Question: which of 11 tin-doped crystals has a substitution energy of 1.8 eV, within 0.1 eV? The substitution energy is calculated one candidate at a time with r2SCAN in the unnamed plane-wave code.

Earlier calculations give the distance to the site's neighbours of each candidate:

```json
[
  {"candidate": "Ga4In2Sb3P3", "crystal structure": "Pmm2", "defect": "Sn-doped, cell of 24 atoms", "mean distance to neighbours (Å)": 2.75},
  {"candidate": "Zr2InC", "crystal structure": "P6_3/mmc", "defect": "Sn-doped, cell of 32 atoms", "mean distance to neighbours (Å)": 3.26},
  {"candidate": "Cs3Sb2Br9", "crystal structure": "P-3m1", "defect": "Sn-doped, cell of 28 atoms", "mean distance to neighbours (Å)": 2.78},
  {"candidate": "Nb2GaC", "crystal structure": "P6_3/mmc", "defect": "Sn-doped, cell of 32 atoms", "mean distance to neighbours (Å)": 3.02},
  {"candidate": "MnO2", "crystal structure": "rutile", "defect": "Sn-doped, cell of 24 atoms", "mean distance to neighbours (Å)": 2.01},
  {"candidate": "Ga4CdSb4Se", "crystal structure": "R3m", "defect": "Sn-doped, cell of 30 atoms", "mean distance to neighbours (Å)": 2.62},
  {"candidate": "CaCdBiF", "crystal structure": "P4/nmm", "defect": "Sn-doped, cell of 32 atoms", "mean distance to neighbours (Å)": 2.90},
  {"candidate": "ScInSi2O7", "crystal structure": "C2", "defect": "Sn-doped, cell of 44 atoms", "mean distance to neighbours (Å)": 2.25},
  {"candidate": "Ti2AlN", "crystal structure": "P6_3/mmc", "defect": "Sn-doped, cell of 32 atoms", "mean distance to neighbours (Å)": 2.57},
  {"candidate": "Al2Ga4As5N", "crystal structure": "Pm", "defect": "Sn-doped, cell of 24 atoms", "mean distance to neighbours (Å)": 2.56},
  {"candidate": "Al2Ga4Sb5As", "crystal structure": "P3m1", "defect": "Sn-doped, cell of 48 atoms", "mean distance to neighbours (Å)": 2.63}
]
```

Among tin-doped crystals, a larger distance to the site's neighbours has mostly gone with a lower substitution energy in earlier results. The search uses this to pick candidates. The search starts at Sn-doped Al2Ga4As5N, which gives a substitution energy of 1.3 eV. Too low, so a crystal with a smaller distance to the site's neighbours is next: Sn-doped ScInSi2O7 (distance to the site's neighbours 2.25 Å). It gives 1.8 eV. That is within the tolerance around the target of 1.8 eV, so this crystal is the answer. The search took two runs.